In this exercise, we search 11 point defects in crystals that contain titanium for one with a substitution energy of 3.499 eV, to within 0.300 eV. Each candidate is calculated separately with r2SCAN+D3(BJ) in the unnamed plane-wave code. We start from the distance to the site's neighbours of each candidate, which earlier calculations provide. The values are collected below.

```
candidate	crystal structure	defect	mean distance to neighbours (Å)
Ti2GaC	P6_3/mmc	Sn-doped, cell of 32 atoms	2.9599
BaTiO3	P4mm	W-doped, cell of 40 atoms	1.9474
Ti2Sn3Se4S6	P3m1	As-doped, cell of 45 atoms	2.6831
CaTiO3	Pnma	Bi-doped, cell of 40 atoms	2.1551
Ti8C5	R-3m	S-doped, cell of 26 atoms	2.2664
TiPBr	P3m1	C-doped, cell of 27 atoms	1.9537
Zr2Ti3N5	R-3m	Sn-doped, cell of 40 atoms	2.1683
Zr2TiSe4S2	P3m1	Nb-doped, cell of 36 atoms	2.6085
Ti4Bi2O11	C2/m	P-doped, cell of 34 atoms	2.2012
TiPt3Se7S	Pm	Te-doped, cell of 24 atoms	2.6132
Zr3TiTe7Se	P3m1	P-doped, cell of 36 atoms	2.5352
```

Among point defects in crystals that contain titanium, earlier results show the substitution energy mostly falling as the distance to the site's neighbours rises: a larger distance to the site's neighbours usually means a lower substitution energy. This guides the search.

Starting with Te-doped TiPt3Se7S, we get a substitution energy of 0.265 eV. The value is too low, so we choose S-doped Ti8C5, which has a smaller distance to the site's neighbours of 2.2664 Å. The calculation gives −0.051 eV. The result for S-doped Ti8C5 is further off, although the rule of thumb said otherwise. This shows that the distance to the site's neighbours does not tell the whole story. We go on. Since we are below the target, we move to a smaller distance to the site's neighbours and try W-doped BaTiO3, with a distance to the site's neighbours of 1.9474 Å. This gives 3.682 eV. That is close enough to the target of 3.499 eV, so the search ends with this crystal after three runs.